Target: an extinction coefficient at 589 nm of 0.131 for MgP4 (P2_1/c), within 0.010. To get there, the share of P replaced by As is changed and each run is calculated in VASP 6.6.1 with r2SCAN (shifted to the r2SCANh gap). The available settings are 0, 12.5, 50, 75 and 100 %, and no others can be run.

First run at 100 %: 0.436. With the first run at the end of the range and the result too high, the search can only go one way. 50 % comes next and gives 0.221.

On a linear estimate the target lies at about 29 %. The closest setting that can be run is 12.5 %: 0.127. Target reached, and the search ends after three runs.

All runs described above are listed below in the order they were made.

| share replaced (%) | extinction coefficient at 589 nm |
|---|---|
| 100 | 0.436 |
| 50 | 0.221 |
| 12.5 | 0.127 |